Let's search 15 crystals that contain tellurium for one whose formation energy comes to -0.3718 eV/atom, within 0.0400 eV/atom, calculating one candidate at a time with PBE+D3(BJ) in VASP 6.6.1. What we have to start with is the mean atomic mass of each one:

| candidate | mean atomic mass (u) |
|---|---|
| MoTeSe (Pmn2_1) | 100.8 |
| Sc2Te3 (R-3m) | 94.5 |
| Re2W2TeSe3S4 (Pm) | 102.7 |
| Sb4AsTe4Br (Cm) | 115.2 |
| InSb3Te5Se (Pm) | 119.7 |
| InSb3Te3Se3 (Pm) | 110.0 |
| Ti3Te2Se4 (P-3m1) | 79.4 |
| Mo4Te4Se3S (P3m1) | 96.9 |
| ZnBe2CdTe4 (Cm) | 88.3 |
| GaSbTe3 (R3m) | 114.9 |
| Sb3AsTe5Se (Cm) | 115.7 |
| ReW2MoTe8 (Pm) | 139.2 |
| In2Sb2Te3Se3 (Pm) | 109.3 |
| RhTe2 (CdI2 type) | 119.4 |
| Ga3In3Te2Se4 (Cm) | 93.7 |

Earlier results for crystals that contain tellurium show that those with a higher mean atomic mass mostly have a higher formation energy, so we use that to choose.

Our first calculation is for Sb3AsTe5Se, which comes to -0.0506 eV/atom. The value is too high. A crystal with a lower mean atomic mass is taken next, MoTeSe (100.8 u), and gives -0.3886 eV/atom. So the search is over, since this crystal is the one being looked for.